Search over biaxial strain in the (001) plane for a given band gap of Ba2ZrSnO6 (P4/mmm)

This section determines, by HSE06@PBE calculations in GPAW 26.7.0, the biaxial strain in the (001) plane that brings the band gap of Ba2ZrSnO6 (P4/mmm) to 3.92 eV with a tolerance of 0.01 eV. Each structure had already been relaxed with PBEsol, and these calculations were performed on the resulting geometries. Calculations can be run only at the following settings: -0.5, 0, +0.5 and +1 %.

At -0.5 %, the starting point, the result is 4.01 eV. The first run was made at one end of the range of settings, and its value came out too high. Only settings on one side of it therefore remain, so 0 % was run next, giving 3.96 eV. The last two points, joined by a straight line, meet the target at around +0.40 %. Taking the nearest available setting, +0.5 %, the result is 3.91 eV. The result is within tolerance, which concludes the search.